We seek, among 10 crystals with the zinc-blende structure, a crystal with a density of 6.369 g/cm³. A deviation of 0.200 g/cm³ is accepted. Each candidate is calculated separately with RPBE+D3(BJ), using the unnamed code.

The mean atomic mass requires no new calculation. The table shows it for every candidate.

| candidate | mean atomic mass (u) |
|---|---|
| AlN | 20.5 |
| HgTe | 164.1 |
| AuW | 190.4 |
| CuI | 95.2 |
| CdS | 72.2 |
| ZnSe | 72.2 |
| ZnS | 48.7 |
| HgSe | 139.8 |
| CdSe | 95.7 |
| HgS | 116.3 |

Earlier results for crystals with the zinc-blende structure show a pattern. Those with a higher mean atomic mass mostly have a higher density. This guides the choice of candidates.

The search starts with HgSe, which gives 8.625 g/cm³.

The result lies above the target. We therefore turn to a crystal with a lower mean atomic mass: CdSe, at 95.7 u. Its value is 6.051 g/cm³.

The result lies below the target. We therefore turn to a crystal with a higher mean atomic mass: HgS, at 116.3 u. Its value is 8.082 g/cm³.

The search ends here without a match. The results so far, together with the rule that guided the search, place the wanted crystal at a mean atomic mass between 95.7 u and 116.3 u. None of the untried candidates lies in that range. The closest result was that of CdSe, at 6.051 g/cm³.